Finding the strain along [100] under uniaxial stress that gives ZnCdW2O8 (P2) the wanted density

The question is simple to state: what strain along [100] under uniaxial stress gives ZnCdW2O8 (P2) a density of 7.466 g/cm³, to within 0.004 g/cm³? Calculations with SevenNet-l3i5 in SevenNet 0.13.0 provide the answer. I can only run the calculation at the following settings: -1.6, -0.8, 0, +0.8 and +1.6 %.

At 0 % the calculation gives 7.489 g/cm³. My result is too high at this point. Since stretching a crystal usually lowers its density, the next setting should be +1.6 %. It gives 7.447 g/cm³. From the last two runs, a straight line suggests about +0.88 %. I take +0.8 %, the nearest available setting, which gives 7.468 g/cm³. That is close enough to the target of 7.466 g/cm³, and I stop after three runs.